Finding the biaxial strain in the (0001) plane that gives Al2GaSb2As (P3m1) a target volume per atom

I searched for the biaxial strain in the (0001) plane at which the volume per atom of Al2GaSb2As (P3m1) comes to 27.37 Å³, with a tolerance of 0.06 Å³, running PBE in VASP 6.6.1. For this I'm restricted to runs at -2.25, -1.5, -0.75 and 0 %.

My first run was at 0 %, which gives 27.85 Å³. At this point the value is too high. Since stretching a crystal usually gives it more volume, I moved to -0.75 %, which gave 27.54 Å³. Linearly, the last two runs point to about -1.16 %. I used -1.5 %, the nearest available setting, which comes out at 27.22 Å³. So the search ends without a match. The neighbours -1.5 % and -0.75 % straddle 27.37 Å³, and neither is close enough. I would report -1.5 %, which gave 27.22 Å³, and note that a linear estimate places the target near -1.15 %.